Searching crystals of three elements for a target band gap

One candidate at a time, calculations with WC in Quantum ESPRESSO 7.5 determine the band gap until one of 12 crystals of three elements gives 0.8 eV within 0.1 eV. The crystal structures come from an earlier relaxation with a different method, PBEsol. The candidates and their known mean atomic masses are as follows.

| candidate | structure | mean atomic mass (u) |
|---|---|---|
| KCdSb | P6_3mc | 91.1 |
| Cd4SeS3 | P-43m | 78.1 |
| Ga2InP3 | I-4m2 | 57.9 |
| Si3Ge3N8 | P-6 | 29.6 |
| SnSiO4 | Cmmm | 35.1 |
| In3Sb2P | P3m1 | 103.2 |
| LaYO3 | P3m1 | 55.2 |
| Pt4Si3Ge | Pm | 117.2 |
| ScGaN2 | R-3m | 35.7 |
| Mn3Pt2W3 | P-6m2 | 138.3 |
| SrAu2O4 | I4_1/a | 77.9 |
| GeSnO4 | I-4m2 | 42.6 |

The search relies on a trend from earlier results for crystals of three elements: where the mean atomic mass is higher, the band gap is mostly smaller.

Starting with SnSiO4, the search obtains 2.0 eV. The value is too high, so SrAu2O4, with a higher mean atomic mass of 77.9 u, comes next and gives 1.6 eV. That is too high, so the next candidate has a higher mean atomic mass: In3Sb2P, with a mean atomic mass of 103.2 u. It gives 0.0 eV. The last two results, joined by a straight line, point to a mean atomic mass of about 90.6 u. KCdSb (91.1 u) lies nearest and gives 0.0 eV. Since the value lies below the target, the search picks Cd4SeS3, whose mean atomic mass of 78.1 u is lower. It gives 0.8 eV. With this match, the search concludes after five runs.